We seek the thickness of a hydrogen-capped film with (10-10) faces at which the electron affinity of SiC (wurtzite) reaches 1.79 eV within 0.04 eV, using calculations with r2SCAN+D4 in VASP. Structural relaxation was carried out beforehand with r2SCAN. The accessible settings are limited to 5.3, 8, 10.7 and 13.3 Å.

The first run, at 13.3 Å, gives 2.11 eV. With the first run at an end of the range and its value too high, the remaining candidates all lie on one side. 8 Å comes next and yields 1.78 eV. The target of 1.79 eV is thus met within tolerance, after two runs.